**Selecting a crystal with a target density of states near the Fermi level from crystals of space group R-3m that contain oxygen**

Among 13 crystals of space group R-3m that contain oxygen, the aim was to find one with a density of states near the Fermi level of 0.206 states/eV per atom within 0.030 states/eV per atom. The density of states near the Fermi level was calculated for one candidate at a time with PBE in SIESTA.

Values of the volume per atom from earlier calculations are given for all candidates in the table that follows.

<table>
<tr><th>candidate</th><th>volume per atom (Å³)</th></tr>
<tr><td>RbKCu2O3</td><td>24.52</td></tr>
<tr><td>Cu2SO</td><td>11.97</td></tr>
<tr><td>Hf2CO</td><td>12.47</td></tr>
<tr><td>Ti2CO</td><td>10.18</td></tr>
<tr><td>V2CO</td><td>9.36</td></tr>
<tr><td>ZnCoO2</td><td>9.82</td></tr>
<tr><td>HfNbO4</td><td>10.76</td></tr>
<tr><td>ZrNbO4</td><td>10.90</td></tr>
<tr><td>Ni3O2</td><td>11.24</td></tr>
<tr><td>In2CO</td><td>14.23</td></tr>
<tr><td>MgCuO2</td><td>9.84</td></tr>
<tr><td>CuAuO2</td><td>14.73</td></tr>
<tr><td>Zr2CO</td><td>12.82</td></tr>
</table>

Earlier results for crystals of space group R-3m that contain oxygen showed that those with a larger volume per atom mostly had a lower density of states near the Fermi level. This guided the choice of candidates.

1. A first calculation for Cu2SO yielded a density of states near the Fermi level of 0.532 states/eV per atom.
2. As the last result was too high, the search moved to a larger volume per atom and took In2CO (14.23 Å³), giving 0.205 states/eV per atom.

This matched the target of 0.206 states/eV per atom within the tolerance, so this crystal was the one being looked for.